The goal is to find the biaxial strain in its plane that brings the electron affinity of InSe (single layer) to 4.21 eV, with a tolerance of 0.03 eV. Each run is an HSE06 calculation in VASP 6.6.1. Before these calculations, all structures were relaxed with PBE. In this exercise, calculations are limited to -2, -1, 0, +1 and +2 %.

At 0 %, the first calculation gives 4.26 eV. That is too high. One run does not show which way to go, so the second run is at +1 %. It gives 4.39 eV. The last step went the wrong way, so the next run is on the other side, at -1 %. It gives 4.13 eV. Between -1 % and 0 % there is no other setting to try, and the target of 4.21 eV falls between their results. Neither result is within the tolerance. We report 0 % as the closest, with 4.26 eV, and note that a straight line between the two results crosses 4.21 eV at about -0.4 %.

Here are all of these runs together, in the order we carried them out.

| strain (%) | electron affinity (eV) |
|---|---|
| 0 | 4.26 |
| 1 | 4.39 |
| -1 | 4.13 |